The biaxial strain in the (001) plane at which the mean nearest-neighbour distance of Ba2HfSe2S2 (I4/mmm) reaches 2.7751 Å, within 0.0009 Å, is sought here by calculations with rVV10+SOC in the unnamed plane-wave code. The settings considered here are restricted to -1.2, 0, +1.2 and +2.4 %.

The search is begun at −1.2 %, where 2.7633 Å is found. It is known that stretching a crystal usually moves its atoms apart. With the current value too low, the calculation was therefore repeated at 0 %, which yielded 2.7687 Å. From a straight line through the two most recent results, the target is expected at about +1.4 %. The run is made at +1.2 %, the nearest available setting, and gives 2.7745 Å. With this value, the target of 2.7751 Å is met within the tolerance, so the search was ended after three runs.

All runs described above are listed in the table below in the order in which they were performed.

```
strain (%),mean nearest-neighbour distance (Å)
-1.2,2.7633
0,2.7687
1.2,2.7745
```